## Search among crystals that contain magnesium for a target mean nearest-neighbour distance

Among 9 crystals that contain magnesium, one with a mean nearest-neighbour distance of 2.026 Å, within 0.020 Å, was sought. Candidates were calculated one after another with r2SCAN in VASP.

The mean atomic mass of each candidate was already known and is listed below.

```
candidate	structure	mean atomic mass (u)
YMg2TaO6	P4/mmm	41.4
MgZnSn2As4	I-4	78.3
MgPbSeS	Pmm2	85.6
MgZnSnO4	Imma	38.9
Ca2MgO3	P-3m1	25.4
MgCdTe2	P-4m2	98.0
MgN2	I4/mmm	17.4
Mg5ZnO6	Cmmm	23.6
MgGeCS	Pmm2	35.3
```

For crystals that contain magnesium, earlier results indicated that the mean nearest-neighbour distance was mostly larger when the mean atomic mass was higher. Candidates were picked on that basis.

1. For MgN2, the first candidate, the result was 1.551 Å.
2. Since the value fell short of the target, YMg2TaO6 was chosen for its higher mean atomic mass of 41.4 u. Its result was 2.127 Å.
3. From the last two points, a straight line gave about 37.2 u for the mean atomic mass at the target. MgZnSnO4, with 38.9 u, was nearest among those left and gave 2.021 Å.

This crystal met the target, so the search stopped here.